# Fe5Co4Pt (P4/mmm): mean nearest-neighbour distance as controlled by strain along [001] under uniaxial stress

Using PET-OMat-S in UPET, the strain along [001] under uniaxial stress was adjusted from run to run to bring the mean nearest-neighbour distance of Fe5Co4Pt (P4/mmm) to 2.4791 Å, within 0.0005 Å. The available settings are limited to 0, +1.2, +2.4 and +3.6 %.

The search begins at +2.4 %, which yields 2.4830 Å. The current value is too high, and stretching a crystal usually moves its atoms apart. The search therefore continued with 0 %, which produced 2.4764 Å. On a straight-line estimate the target falls at about +1.0 %, so the next run is at the nearest setting, +1.2 %. It gives 2.4794 Å. The result falls within the tolerance, which completes the search.